**Which biaxial strain in the (0001) plane gives GaInP2 (P3m1) the wanted band gap**

The target was a band gap of 0.576 eV for GaInP2 (P3m1), within 0.010 eV, reached by varying the biaxial strain in the (0001) plane. The calculations used PBE+D3 in CP2K. Runs were possible only at -1.6, -0.8, 0, +0.8 and +1.6 %.

A first calculation at 0 % returned 0.522 eV.

Too low, but one point did not fix the direction. A second run at -1.6 % gave 0.606 eV.

A linear estimate from the last two runs put the target near -1.03 %. The run at -0.8 %, the closest setting available, gave 0.571 eV.

That met the target of 0.576 eV within the tolerance, which closed the search.